The aim is to find the biaxial strain in the (001) plane at which the strain normal to the plane of Co3NiSi8 (C2/m) equals -0.8 % to within 0.2 %. I use SevenNet-0 calculations carried out with SevenNet. The settings available to me were -1, -0.5, +0.5 and +1 %, and I have no results in between.

I start at +1 % and obtain -1.7 %. At this point my result was too low. It is known that a crystal that is stretched in a plane usually gets thinner across it, so the next setting I chose was -0.5 %, and it yielded 0.9 %.

From a linear estimate based on the last two runs, I expect the target near +0.48 %. I run the closest available setting, +0.5 %, and obtain -0.8 %. This is close enough to -0.8 % to meet the tolerance, and I stopped there.